Using PBEsol in VASP 6.6.1, I searched for the pressure at which the calculated lattice parameter a of LaAl3Au (I4mm) equals 4.246 Å to within 0.005 Å. Calculations can be carried out only at the following settings: 0, 1.5, 3 and 6 GPa.

I started the search at 0 GPa, which gave 4.339 Å. Given that pressure usually shortens the lattice parameters, and that the value so far was too high, the appropriate next setting was 3 GPa. At this setting I found 4.292 Å. The last two runs, joined by a straight line, point to about 5.9 GPa. At 6 GPa, the closest available setting, I obtained 4.249 Å. This is close enough to 4.246 Å to fall within the tolerance, so no further runs were needed.